### Progress report: searching crystals of space group Fd-3m for a chosen density

Among 11 crystals of space group Fd-3m, we want one with a density of 8.693 g/cm³, accepting a deviation of up to 0.300 g/cm³. The candidates are run one by one with PBE in the unnamed code.

The candidates and their known mean atomic mass are listed in the table.

```
candidate  mean atomic mass (u)
TiS2                         37
MoGe                         84
MgI                          76
Si3N4                        20
Co                           59
RbIr                        139
RePb                        197
TlB                         108
Ca2Ag2O                      62
NaBe                         16
Al                           27
```

Within crystals of space group Fd-3m, earlier results link a higher mean atomic mass to a higher density in most cases. This relation shapes the choice of candidates.

We started with Ca2Ag2O, which gives 4.012 g/cm³.

Too low. We therefore moved to a higher mean atomic mass and took TlB, with 108 u. It yields 9.005 g/cm³.

From a linear estimate through the last two points, the target corresponds to a mean atomic mass near 105 u. The closest candidate left is MoGe, at 84 u, which yields 8.715 g/cm³.

This crystal meets the target within the tolerance, so no further candidates were needed after three runs.